The question was at which biaxial strain in the (0001) plane the strain normal to the plane of Zn2CdS3 (P3m1) comes to -0.82 %, within 0.20 %. We answered it with PET-MAD-S 1.6 calculations in UPET 0.3.1. No setting other than -2.4, -1.2, +1.2 and +2.4 % is accessible to the calculations.

A first calculation at -2.4 % yielded 1.68 %. So far the result is too high. It is known that a crystal that is stretched in a plane usually gets thinner across it. The search therefore moves to +1.2 %. There the value is -0.85 %. This lies within the tolerance of the target value. No further runs are needed.